Finding the pressure that gives BeTe (zinc blende) the right linear thermal expansion coefficient at 300 K

This search looks for the pressure that brings the linear thermal expansion coefficient at 300 K of BeTe (zinc blende) to 5.90 ×10⁻⁶/K, to within 0.10 ×10⁻⁶/K, using LDA in Quantum ESPRESSO. Because runs can only be performed at 0, 2, 4 and 6 GPa, the question comes down to choosing among these settings.

The first run, at 0 GPa, gives 6.97 ×10⁻⁶/K.

The search began at the edge of the range, where the result turned out too high. That narrowed the options to settings on one side only, and the following run, with 2 GPa, gives 5.97 ×10⁻⁶/K. With 5.97 ×10⁻⁶/K at 2 GPa, the target is met, and the search ends after two runs.